Tuning the band gap of Li2S (antifluorite) through the biaxial strain in the (110) plane

At what biaxial strain in the (110) plane does the band gap of Li2S (antifluorite) reach 4.97 eV, within 0.01 eV? Calculations with PBE0@PBE in GPAW answer the question. A separate method, PBE, was used to relax the structures first. The calculations could be run only at 0, +1.2, +2.4 and +3.6 %.

The search begins at +2.4 %, which gives 4.93 eV. Too low, then. One point alone does not reveal the direction, so the next run is at 0 %. It returns 5.02 eV. A straight line through the last two runs reaches the target at about +1.3 %. The nearest available setting is +1.2 %, which gives 4.97 eV. This meets the target closely enough, and the search ends.